Which of these 16 crystals of space group Pmm2 comes to an estimated Vickers hardness of 3.87 GPa, within 0.10 GPa? Each is calculated in turn with GFN1-xTB using tblite 0.8.0. For each candidate, the volume per atom is already known from previous calculations:

| candidate | volume per atom (Å³) |
|---|---|
| GaInAsP | 24.6 |
| AlGaIn2P4 | 23.8 |
| Al4AsP3 | 21.4 |
| AlGa3SbP3 | 23.4 |
| B3AsP2 | 12.3 |
| AlGa5As4P2 | 23.1 |
| GaAl3As4 | 22.2 |
| Al4As3N | 18.6 |
| Al3BAsP3 | 19.0 |
| Al5InAs4P2 | 22.2 |
| Ga4SbAs3 | 25.3 |
| Al8As7P | 21.6 |
| In3As2P | 27.5 |
| Al5InP6 | 22.3 |
| In2AsP | 27.3 |
| Al3BAs2P2 | 19.1 |

The choice of candidate follows a pattern seen earlier for crystals of space group Pmm2. Where the volume per atom is larger, the estimated Vickers hardness is mostly lower.

Starting with Al3BAsP3, we obtain an estimated Vickers hardness of 5.66 GPa.

To lower the result, we choose Al4AsP3, whose volume per atom of 21.4 Å³ is larger. The calculation gives 5.42 GPa.

Too high. The next candidate should have a larger volume per atom, so we take AlGa5As4P2 (23.1 Å³). Its result is 4.20 GPa.

Based on a straight line through the last two values, the target lies at a volume per atom of approximately 23.6 Å³. The closest candidate not yet calculated is AlGaIn2P4, at 23.8 Å³, and its result is 4.46 GPa.

Contrary to the expectation from its volume per atom, AlGaIn2P4 is further from the target. We continue with this in mind. Since the value exceeds the target, GaInAsP follows, with a larger volume per atom of 24.6 Å³. It yields 3.82 GPa.

That settles the search: this crystal is the one wanted.